Search across crystals that contain aluminium for a given maximum zone-centre phonon frequency without LO shift

The aim is to find, among 10 crystals that contain aluminium, one with a maximum zone-centre phonon frequency without LO shift of 445.51 cm⁻¹ within 20.00 cm⁻¹. Candidates are calculated one by one using PET-OMat-S in UPET 0.3.1.

Below, the candidates are listed together with their mean atomic mass, which is known beforehand.

| candidate | structure | mean atomic mass (u) |
|---|---|---|
| Ti2Al3AgRu4 | P4mm | 68.9 |
| Al5Ni2Cu3 | Cm | 44.3 |
| TaAl2Co | P4/mmm | 73.5 |
| Al4NiRu | R-3m | 44.6 |
| Sr2NbAlO6 | P4/mmm | 39.1 |
| Al5As2P3 | Imm2 | 37.8 |
| AlB3P4 | Amm2 | 22.9 |
| AlOs2W | Heusler | 147.8 |
| V3Al2WC2 | P3m1 | 51.8 |
| Sc2Al2Sn | P4/mbm | 52.5 |

In earlier results for crystals that contain aluminium, crystals whose mean atomic mass is higher mostly have a maximum zone-centre phonon frequency without LO shift that is lower. This trend steers the search.

For the first candidate, Ti2Al3AgRu4, the result is 371.15 cm⁻¹.

As the value falls short of the target, a crystal with a lower mean atomic mass is chosen next. This is Sc2Al2Sn, at 52.5 u, and the result is 372.62 cm⁻¹.

Since the value is too low, Al5As2P3 is tried next because of its lower mean atomic mass of 37.8 u. Its result is 433.04 cm⁻¹.

The value is close enough to 445.51 cm⁻¹, so this is the crystal required.